For H6C12S4N2Cl2O (P-1), the question is which pressure gives a volume per atom of 11.120 Å³ within 0.100 Å³. Each run is an r2SCAN+D3(BJ) calculation in the unnamed plane-wave code. Calculations are available only at 0, 1.5, 3 and 6 GPa.

The first run, at 0 GPa, gives 12.673 Å³.

The value so far is too high. Since pressure lowers the volume per atom, the next run uses 3 GPa, which gives 11.160 Å³.

This satisfies the tolerance. No more settings are tried.